Volume per atom of Si2Sn (I-4m2) as a function of biaxial strain in the (110) plane

The aim is to find the biaxial strain in the (110) plane at which Si2Sn (I-4m2) has a volume per atom of 24.959 Å³, within 0.030 Å³. Method: GFN1-xTB in tblite 0.8.0. Calculations can be done at -1.6, -0.8, 0, +0.8 and +1.6 % and at no other setting.

Starting at +0.8 % gives 25.311 Å³. The value so far is too high. Since stretching a crystal usually gives it more volume, the next setting is -0.8 %. It gives 24.972 Å³. This is within the tolerance of the target, so the search ends.